Search of crystals that contain mercury for a given effective hole mass

Target: an effective hole mass of 0.836 mₑ within 0.030 mₑ, among 10 crystals that contain mercury. Each candidate is calculated in turn with PBE in CP2K. Earlier calculations provide the minimum direct gap of every candidate, listed below.

| candidate | minimum direct gap (eV) |
|---|---|
| SrHgPbSe3 (P-6) | 0.80 |
| HgHF (half-Heusler) | 1.33 |
| Y2ZrHgO6 (P2_1/c) | 2.40 |
| Zn4HgS5 (R3m) | 0.82 |
| Zn2Cd2HgS5 (R3m) | 0.58 |
| InHgAsS3 (Cc) | 0.87 |
| GaInHgTe4 (I-4) | 0.70 |
| MgHgS2 (R3m) | 0.64 |
| BaHgPbSe3 (P-6) | 1.00 |
| Zn5HgS6 (P3m1) | 0.85 |

In earlier results for crystals that contain mercury, the effective hole mass is mostly larger where the minimum direct gap is larger. Candidates are chosen accordingly. Zn5HgS6 comes first and gives 0.490 mₑ. Too low. Next is HgHF, whose minimum direct gap is larger at 1.33 eV, giving 0.831 mₑ. With the result inside the tolerance of the target, this crystal is the one sought. The search took two runs.